# Biaxial strain in the (10-10) plane needed for a target strain normal to the plane of Ni3Sn2S2 (R-3m)

Which biaxial strain in the (10-10) plane brings the strain normal to the plane of Ni3Sn2S2 (R-3m) to 0.50 %, within 0.10 %? Calculations with PET-OMat-S, done in UPET, settle this. Calculations can be done at -1, -0.5, +0.5 and +1 % and at no other setting.

Run 1 is at +0.5 %. It gives -0.46 %. Result so far: too low. From physics, a crystal that is stretched in a plane usually gets thinner across it. The search therefore continues with -0.5 %, which gives 0.49 %. This matches 0.50 % within the tolerance. The search stops after two runs.